**A target ionisation energy among films that contain caesium**

Among 10 films that contain caesium, we look for one with an ionisation energy of 3.60 eV within 0.20 eV. PBEsol calculations in GPAW handle one candidate after the other.

Earlier calculations give the band gap of each candidate, listed below.

```json
[
  {"candidate": "Cs2NiO2(110)", "crystal structure": "I4/mmm", "film": "12.3 Å", "band gap (eV)": 1.0},
  {"candidate": "CsNa2Bi(110)", "crystal structure": "Heusler", "film": "11.5 Å", "band gap (eV)": 0.2},
  {"candidate": "CsBr(001)", "crystal structure": "rock salt", "film": "3.6 Å", "band gap (eV)": 4.2},
  {"candidate": "CsHF2(100)", "crystal structure": "–", "film": "9 Å, F at the surface", "band gap (eV)": 6.4},
  {"candidate": "Cs2SnCl6(110)", "crystal structure": "Fm-3m", "film": "7.3 Å", "band gap (eV)": 2.9},
  {"candidate": "Cs2O(11-20)", "crystal structure": "R-3m", "film": "10.3 Å", "band gap (eV)": 0.8},
  {"candidate": "CsBSe3(001)", "crystal structure": "P2_1/c", "film": "11.8 Å", "band gap (eV)": 1.5},
  {"candidate": "CsKMnH6(110)", "crystal structure": "F-43m", "film": "12.0 Å", "band gap (eV)": 1.9},
  {"candidate": "Cs5Br4Cl(100)", "crystal structure": "I4/m", "film": "22.6 Å", "band gap (eV)": 4.1},
  {"candidate": "CsK3Tl2Br6(11-20)", "crystal structure": "–", "film": "7 Å, Tl at the surface", "band gap (eV)": 3.3}
]
```

In earlier results, films that contain caesium whose band gap is larger mostly show an ionisation energy that is higher. The choice of candidates relies on this. We start with Cs5Br4Cl(100), whose ionisation energy comes out as 5.46 eV. To bring the value down, the next candidate is CsBSe3(001), with a smaller band gap of 1.5 eV. It gives 4.63 eV. Since the value is too high, we move to a smaller band gap and calculate CsNa2Bi(110) (0.2 eV), which yields 2.49 eV. To raise the value, the next candidate is Cs2NiO2(110), with a larger band gap of 1.0 eV. It gives 3.64 eV. This crystal meets the target, and the search ends.